This section determines, by PBE calculations in ABINIT 10.8.3, the share of Si replaced by Sn that brings the formation energy of Si3GeO8 (Immm) to −2.0030 eV/atom within 0.0400 eV/atom. Only the settings 0, 33.3, 66.7 and 100 % can be computed.

Starting at 66.7 %, the result is −1.7375 eV/atom.

Result above target, direction unknown. Second run at 33.3 %: −1.9808 eV/atom.

With this result the target of −2.0030 eV/atom is reached within the tolerance, and the search stops.